Our target is an ionisation energy of 4.1 eV, within 0.2 eV, among 11 films with (0001) faces. Candidates are calculated one at a time with r2SCAN in VASP.

The following table collects the band gap for each candidate, as obtained in earlier calculations.

```
candidate      crystal structure                              film  band gap (eV)
In2O3(0001)                 R-3c                             4.9 Å          1.633
ZnSnO3(0001)                 R-3                             4.7 Å          3.081
ScInO3(0001)                 R-3                             4.8 Å          2.569
BeF2(0001)                P3_121                            10.4 Å          7.961
MgSiO3(0001)                 R-3                            13.7 Å          4.575
GeO2(0001)                P3_221                            11.4 Å          4.236
Pr2O3(0001)                P-3m1                             5.9 Å          0.501
Si2Ge2H(0001)                  –  13 Å, H-capped, H at the surface          0.932
SiSn(0001)                 P-6m2                  13.9 Å, H-capped          0.535
Na3Sb(0001)             P6_3/mmc                             4.8 Å          0.996
Ge3N4(0001)               P6_3/m                             7.7 Å          1.149
```

Among films with (0001) faces, a larger band gap has mostly gone together with a higher ionisation energy in earlier results. This trend guides which candidate we try next. For Ge3N4(0001), the first candidate, we obtain 6.2 eV. Since the value is too high, the next candidate should have a smaller band gap. We chose Pr2O3(0001), with 0.501 eV, and found 3.8 eV. A linear estimate from the two latest results points to a band gap around 0.582 eV, and SiSn(0001) (0.535 eV) is the nearest candidate still left. It gives 4.5 eV. None of the candidates left untried has a band gap between 0.501 eV and 0.535 eV, which is where the results and the search rule place the crystal we want. We therefore close the search without a match. Of all the crystals computed, Pr2O3(0001) came nearest, at 3.8 eV.